Calculations with PBEsol in SIESTA are used to answer one question: at which biaxial strain in the (001) plane does BeNi (CsCl type) reach an in-plane stress of 1.75 GPa, within 0.40 GPa? Not every setting can be computed. The runs are limited to -1.6, -0.8, +0.8 and +1.6 %.

The first run, at -1.6 %, gives -2.38 GPa. Here the result is too low. Since more stretching needs more tensile stress, we can tell where to look rather than guess. The next run uses -0.8 %, and it yields -1.06 GPa. Drawing a straight line through the last two results, we expect the target near +0.90 %. We run at +0.8 %, the closest setting available, and obtain 1.71 GPa. This is within the tolerance of the target, so the search ends after three runs.